Calculations with PBEsol, performed in the unnamed plane-wave code, are used to find the biaxial strain in the plane normal to [001] at which SrTe (rock salt) has a pressure of 1.82 GPa, allowing a deviation of 0.20 GPa. Calculations are available only at the settings -3, -2, -1.5, +0.5 and +1 %.

Starting at −3 %, the calculation produces 2.31 GPa. At this stage the value was too high. It is known that stretching a crystal lowers the pressure in it. The search therefore turned to −1.5 %, and the result was 1.04 GPa.

A straight line through the last two runs reaches the target at about −2.42 %. The nearest available setting is −2 %, which gives 1.44 GPa. Between the neighbouring settings −3 % and −2 %, the result passes the target of 1.82 GPa, but neither setting gives a value within the tolerance. The closest result, 1.44 GPa, belongs to −2 %. A linear estimate between the two puts the target at about −2.44 %.